Among 12 crystals that contain magnesium, we look for one with a minimum direct gap of 0.417 eV, to within 0.100 eV. Candidates are calculated one after another with PBE in FLEUR. The structures used here come from an earlier relaxation with PBEsol.

The table below lists the mean atomic mass of every candidate, known beforehand.

| candidate | structure | mean atomic mass (u) |
|---|---|---|
| KMgP | P4/nmm | 31 |
| SrMg2Sb2 | P-3m1 | 76 |
| MgO | Pm-3n | 20 |
| MgZn3O4 | P4/mmm | 36 |
| Mg4TeSe3 | P-43m | 58 |
| MgCdHgTe3 | P3m1 | 120 |
| MgZn2O3 | P6_3mc | 34 |
| Mg2Ag2CS | P4mm | 51 |
| MgF2 | fluorite | 21 |
| MgZn2O3 | I-4m2 | 34 |
| Mg2ZnCdO4 | R-3m | 36 |
| MgSiN2 | I-42d | 20 |

The choice of candidate rests on a trend from earlier results for crystals that contain magnesium. Those with a higher mean atomic mass mostly show a smaller minimum direct gap. Starting with MgSiN2, the minimum direct gap comes out as 3.701 eV. Too high, so we move to a higher mean atomic mass. For SrMg2Sb2, with 76 u, the result is 1.550 eV. This is too high, so the next candidate has a higher mean atomic mass: MgCdHgTe3, at 120 u. It gives 0.383 eV. Its value matches the target of 0.417 eV within the tolerance, so this is the crystal we were looking for.